### Screening crystals that contain vanadium for a target mean nearest-neighbour distance

Which of these 10 crystals that contain vanadium has a mean nearest-neighbour distance of 2.586 Å, within 0.020 Å? The mean nearest-neighbour distance is calculated with r2SCAN+rVV10 in VASP 6.6.1, one candidate at a time.

The mean atomic mass is already known for every candidate and is listed below.

```
candidate  structure  mean atomic mass (u)
V3Sb2           R-3m                    79
VPtSe2S2       P-3m1                    78
TiVGe         P4/nmm                    57
VPt2Se6         C2/m                   102
VAlOs2       Heusler                   115
Li3VNi3O8       R-3m                    25
VCrSe2S2        P3m1                    54
VN         NiAs type                    32
Ta2V3CN4        P3m1                    58
VSn2Se5S          Cm                    79
```

The choice is guided by earlier results for crystals that contain vanadium, where the mean nearest-neighbour distance is mostly larger when the mean atomic mass is higher. The search begins with Ta2V3CN4, at 2.110 Å. That is too low, so next comes a crystal with a higher mean atomic mass: VPt2Se6, at 102 u. It gives 2.516 Å. Drawing a straight line through the last two points, the target should sit near a mean atomic mass of 110 u. VAlOs2 is nearest among those left, with 115 u, and comes out at 2.595 Å. That matches the target of 2.586 Å, so the search ends here.